# Which pressure gives WMoO6 (P4mm) the lattice parameter a we want?

At which pressure does the lattice parameter a of WMoO6 (P4mm) reach 5.373 Å, within 0.002 Å? I answer this with SevenNet-0 calculations in SevenNet. Runs are available at 0, 1.5, 3 and 4.5 GPa and at no other setting.

The first calculation is at 0 GPa. It gives 5.406 Å. With the value too high, I look at what we know: pressure usually shortens the lattice parameters. This points me to 1.5 GPa, and that run gives 5.396 Å.

By a straight line through the two most recent points, the target lies at about 5.0 GPa. At 4.5 GPa, the closest setting I can use, I get 5.374 Å. The result lies within the tolerance, so I am done after three runs.